The task is to find, among 8 gallium vacancies, one whose defect formation energy is 3.236 eV to within 0.200 eV. Each candidate is calculated in turn with PBE in VASP. For each candidate, the outward shift of the neighbours is available from earlier calculations, as listed here.

```
candidate,crystal structure,defect,mean outward shift of neighbours (Å)
GaF3,R-3c,"Ga vacancy, cell of 31 atoms",-0.009
GaInAsP,R3m,"Ga vacancy, cell of 27 atoms",-0.203
MgZnGa4O8,F-43m,"Ga vacancy, cell of 27 atoms",0.201
Ga3NO3,R-3m,"Ga vacancy (next to 6 O), cell of 27 atoms",0.158
AlGaO3,C2/m,"Ga vacancy, cell of 29 atoms",0.207
Al2Ga2AsN3,P3m1,"Ga vacancy (next to 1 N), cell of 31 atoms",0.171
Al2GaAs2P,P3m1,"Ga vacancy, cell of 23 atoms",-0.143
GaIn3O6,R3,"Ga vacancy, cell of 39 atoms",0.218
```

We can be guided by a trend seen before in gallium vacancies: those with a larger outward shift of the neighbours mostly have a higher defect formation energy.

Our first choice is the Ga vacancy in MgZnGa4O8, which gives 8.726 eV. We are above the target, so we move to the Ga vacancy in Al2GaAs2P, with a smaller outward shift of the neighbours of -0.143 Å. Its result is 3.343 eV. We have found the crystal we were looking for, which ends the search.